At which biaxial strain in the (110) plane does HfRuPb2O6 (I4/m) have a density of 10.386 g/cm³? A deviation of up to 0.030 g/cm³ is accepted. The search uses PBEsol calculations run in VASP. Calculations can be performed at -2.4, -1.2, 0, +1.2 and +2.4 % and at no other setting.

The first run is made at +2.4 %. It gives 9.873 g/cm³.

Status: the value is too low. Known relation: stretching a crystal usually lowers its density. Next setting: 0 %. Result: 10.204 g/cm³.

Drawing a straight line through the last two runs puts the target at about -1.3 %. The run is made at -1.2 %, as close as possible. It gives 10.372 g/cm³.

The tolerance is met. The search concludes with three runs in total.